Pressure required for a target lattice parameter a in TiNi2Sn (Heusler)

Calculations with PBEsol in VASP determine the pressure at which the lattice parameter a of TiNi2Sn (Heusler) comes to 5.9751 Å, within 0.0040 Å. Runs are available only at 0, 2, 4, 6 and 8 GPa.

The run at 4 GPa comes first and gives 5.9946 Å.

So far the value was too high. The next setting, 6 GPa, lies on the side indicated by the fact that pressure usually shortens the lattice parameters. Its result was 5.9743 Å. The value is close enough to the target, so no further run is needed. The search took two runs.